Among 12 crystals of space group P3m1 that contain tin, we looked for a crystal with a density of states near the Fermi level of 0.440 states/eV per atom, within 0.030 states/eV per atom. Each candidate was calculated separately with PBEsol in GPAW. We started from the volume per atom of the candidates, which earlier calculations had already provided, as given below.

```
candidate,volume per atom (Å³)
CdSnPbTe3,30.22
TiGeSnC,18.17
CuAgSn2,20.12
HgSnPbSe3,25.72
CuAuPdSn,18.33
CoNiSn,13.29
ZrVSnC,18.73
Ge4SnPb,27.59
SiSn2Pb,31.91
Ge6SnC,21.11
Ge2Sn5C3,20.12
BaGa4Sn,23.48
```

Among crystals of space group P3m1 that contain tin, earlier results indicated that the density of states near the Fermi level was mostly lower where the volume per atom was larger. The search was guided by this.

1. The first candidate was TiGeSnC, whose density of states near the Fermi level came out at 0.690 states/eV per atom.
2. The result was above the target, and we moved to a larger volume per atom with Ge6SnC (21.11 Å³), which gave 0.062 states/eV per atom.
3. A straight line through the last two results put the target at a volume per atom of about 19.34 Å³. Of the candidates left, ZrVSnC came nearest, at 18.73 Å³, and it gave 1.155 states/eV per atom.
4. Since the value was too high, the next candidate had a larger volume per atom. This was CuAgSn2, with a volume per atom of 20.12 Å³, and it gave 0.438 states/eV per atom.

With this result close enough to 0.440 states/eV per atom, the search among the crystals was complete.